Which of 13 crystals of space group P3m1 that contain phosphorus has an estimated Vickers hardness of 9.3 GPa, within 0.3 GPa? This is found by calculations with PET-MAD-S 1.6 in UPET 0.3.1, one candidate at a time.

Values of bulk modulus from earlier calculations are available for all candidates. They are shown here.

```
candidate	bulk modulus (GPa)
Al3B3Sb5P	72.5
Al5GaP2N4	147.4
AlGa3Sb2P2	62.9
Ga2AsP	70.6
Al2AsP	74.4
GaIn5SbP5	61.6
B3SbAsP	134.6
In2SbP	51.5
Al2In4PN5	132.9
AlInP2	72.2
Al2BAsP2	93.3
AlGaSbP	59.8
In2AsP	60.5
```

It has been found for crystals of space group P3m1 that contain phosphorus that, where the bulk modulus is higher, the estimated Vickers hardness is mostly higher as well. This guides the search. A first calculation is made for Ga2AsP. It gives 6.8 GPa. Too low a value is found. Next comes Al2BAsP2, whose bulk modulus is higher, at 93.3 GPa. The result is 9.1 GPa. This crystal meets the requirement. The search is finished after two runs.